## Looking through crystals that contain strontium for the right band gap

In this example we search 13 crystals that contain strontium for one with a band gap of 1.9 eV, within 0.1 eV. Each candidate's band gap is calculated in turn with PBEsol in VASP. The table below lists the mean atomic mass of each candidate, which is already known.

| candidate | structure | mean atomic mass (u) |
|---|---|---|
| BaSrH3NO6 | P-6 | 28 |
| Sr2MgWO6 | Fm-3m | 48 |
| Sr3HfSn2O9 | P4/mmm | 55 |
| Sr3MgSe4 | Pm-3m | 75 |
| SrSc2ZrO6 | R32 | 36 |
| SrCaRuSnO6 | P4mm | 44 |
| SrAlSn | P6_3/mmc | 78 |
| SrCa2N2 | P-3m1 | 39 |
| SrZrAl2O6 | Imm2 | 33 |
| Sr2ZrGeO6 | Amm2 | 44 |
| SrMgHfTiO6 | Pmmm | 43 |
| SrZr2SnO6 | Pmm2 | 48 |
| SrSn2 | P6/mmm | 108 |

Earlier results for crystals that contain strontium show that those with a higher mean atomic mass mostly have a smaller band gap. We use this to guide our choice.

The first candidate is Sr3MgSe4. Its band gap comes out as 0.7 eV. We are below the target, so we go to Sr3HfSn2O9, whose mean atomic mass is lower at 55 u. This gives 2.0 eV. The answer is Sr3HfSn2O9, with 2.0 eV. It took two runs to get there.